The question is at which pressure the band gap of AlAs (zinc blende) reaches 2.469 eV, within 0.007 eV. We answer it with GLLB-SC calculations in GPAW 26.7.0. We took the structures as relaxed with PBEsol and then ran the calculations on them. The set of possible runs is limited to 0, 1, 2 and 3 GPa.

Starting at 0 GPa, the result is 2.520 eV.

So the opening run was at the edge of the range, and it gave too high a value. There is no room to go further out, which means every remaining candidate is on one side. We take 2 GPa next and get 2.450 eV.

A straight line through the last two results hits the target at roughly 1.5 GPa. The nearest setting to that is 1 GPa, which gives 2.484 eV.

Between 1 GPa and 2 GPa there is no other setting to try, and the target of 2.469 eV lies between their results. Neither is within the tolerance. The best we have is 1 GPa, with 2.484 eV. A straight-line interpolation suggests the target would sit near 1.4 GPa.